Target: a strain normal to the plane of −1.655 % for Co3RuSi4 (R3), within 0.200 %. I vary the biaxial strain in the (0001) plane and calculate with PBE, using VASP 6.6.1. The available settings are -2, -1, +1 and +2 %, and nothing in between.

Starting point −1 %. Result: 0.801 %. Current result: too high. Because a crystal that is stretched in a plane usually gets thinner across it, the next setting is +2 %. It gives −1.546 %. That is within the tolerance, so I stop here.